Target: a formation energy of -0.188 eV/atom, within 0.020 eV/atom. Candidates: 13 crystals that contain gallium. Method: PET-MAD-S 1.6+D3(BJ) in UPET, one candidate at a time. Earlier calculations provide the volume per atom for all candidates, as listed here.

| candidate | structure | volume per atom (Å³) |
|---|---|---|
| Ga3Sb2As | Imm2 | 26.3 |
| GaCuSe2 | I-42d | 21.5 |
| Ga5InN6 | R3 | 11.9 |
| YSc2Ga2N5 | Imm2 | 11.3 |
| Ga8Te2Se3S3 | P3m1 | 24.6 |
| GaIn3Se2S2 | P3m1 | 26.5 |
| Al2GaP2N | P3m1 | 16.7 |
| AlGaIn2As4 | Cm | 25.1 |
| GaP | wurtzite | 19.9 |
| Ga3In2Sb5 | I-4m2 | 30.8 |
| Ga2In2As3P | C2 | 24.4 |
| AlGaIn2P4 | Pmm2 | 22.6 |
| Al4GaSb5 | R3m | 29.0 |

Among crystals that contain gallium, a larger volume per atom mostly goes with a higher formation energy. Earlier results show this, and the search uses it. We start with AlGaIn2P4. It gives -0.468 eV/atom. The result is below the target. Next is Al4GaSb5, whose volume per atom is larger, at 29.0 Å³. It gives -0.222 eV/atom. A linear estimate from the last two results gives a volume per atom of about 29.9 Å³. The closest remaining candidate is Ga3In2Sb5, at 30.8 Å³. The result is -0.194 eV/atom. This is the crystal the search looked for.